### CdHgS2 (P3m1): biaxial strain in the (10-10) plane required for a target maximum zone-centre phonon frequency without LO shift

Question: at which biaxial strain in the (10-10) plane does the maximum zone-centre phonon frequency without LO shift of CdHgS2 (P3m1) reach 384 cm⁻¹, within 1 cm⁻¹? Answered by calculations with Stillinger-Weber in LAMMPS. The calculations can be done at -3.6, -2.4, -1.2 and 0 % and at no other settings.

Initial setting 0 %. Result: 370 cm⁻¹.
The starting setting was the end of the available range, and its value was too low. The search can move in one direction only. Next: -2.4 %, giving 380 cm⁻¹.
A linear estimate gives about -3.4 %. Run at -3.6 %, nearest possible: 384 cm⁻¹.
The target was 384 cm⁻¹, and this result is within tolerance. Done.